**Finding the biaxial strain in the (001) plane that gives KTaO3 (cubic perovskite) a chosen in-plane stress**

For KTaO3 (cubic perovskite), the aim is an in-plane stress of 9.67 GPa, within 1.00 GPa. The biaxial strain in the (001) plane is varied, and each setting is calculated with PET-OMat-S in UPET 0.3.1. Runs can be carried out at -2.4, -1.2, +1.2 and +2.4 %, and at no other setting.

The first setting tried is -2.4 %. It gives -12.64 GPa. Because more stretching needs more tensile stress, the search can respond to a value that is too low in a definite way. It continues with +1.2 %. That run gives 5.10 GPa. Drawing a straight line through the two latest points places the target near +2.1 %. The run is made at +2.4 %, the nearest available setting, and gives 9.51 GPa. This result is within the tolerance. No further run is needed.

The following table summarizes every run in chronological order.

```
strain (%)  in-plane stress (GPa)
-2.4                       -12.64
1.2                          5.10
2.4                          9.51
```